The question here is which biaxial strain in the (100) plane gives Hf2CN (Pmmn) a density of 13.367 g/cm³, within 0.020 g/cm³, and we settled it with PBE calculations in Quantum ESPRESSO 7.5. Calculations are available only at -2.4, -1.6, -0.8 and 0 %, so the answer is limited to these settings.

The first run, at 0 %, gives 13.059 g/cm³. Given that stretching a crystal usually lowers its density, a value that is too low points toward -1.6 %, and the run there gave 13.374 g/cm³. With this the target of 13.367 g/cm³ is met within the tolerance, and the search is complete. To reach exactly 13.367 g/cm³, the interpolated setting would be about -1.564 %.